This section identifies which of 13 films with (110) faces reaches a work function of 5.099 eV to within 0.050 eV. Each candidate is calculated in turn with LDA in VASP 6.6.1. Values of mean nearest-neighbour distance for all candidates, known from earlier calculations, are collected in the table below.

| candidate | crystal structure | film | mean nearest-neighbour distance (Å) |
|---|---|---|---|
| CoNiSiSn(110) | P4mm | 6.8 Å | 2.314 |
| TaMo4(110) | I4/m | 9.9 Å | 2.601 |
| MnAl2Ni(110) | P4/mmm | 5.9 Å | 2.423 |
| NbAlRu2(110) | Heusler | 6.4 Å | 2.572 |
| Co2NiSi6(110) | Immm | 9.2 Å | 2.277 |
| GaSb(110) | zinc blende | 6.4 Å | 2.623 |
| MnCo2Si(110) | Heusler | 3.9 Å | 2.325 |
| MnRh(110) | CsCl type | 4.2 Å | 2.496 |
| SrLa2Mg3Sc3Cd3(110) | – | 8 Å, La at the surface | 3.032 |
| LuPtBi(110) | half-Heusler | 4.6 Å | 2.669 |
| CoOsSb4(110) | P2/m | 11.3 Å | 2.482 |
| AlRe2B2(110) | Cmmm | 11.7 Å | 2.077 |
| Zn2Hg3Pd5(110) | – | 11 Å, Zn at the surface | 2.680 |

Earlier results for films with (110) faces link a larger mean nearest-neighbour distance to a smaller work function in most cases, and the candidates are chosen accordingly.

The calculation begins with LuPtBi(110) and yields 3.878 eV.

Being below the target, the result calls for a smaller mean nearest-neighbour distance. The next candidate, AlRe2B2(110) at 2.077 Å, gives 5.122 eV.

This crystal meets the target, and no further candidates are examined.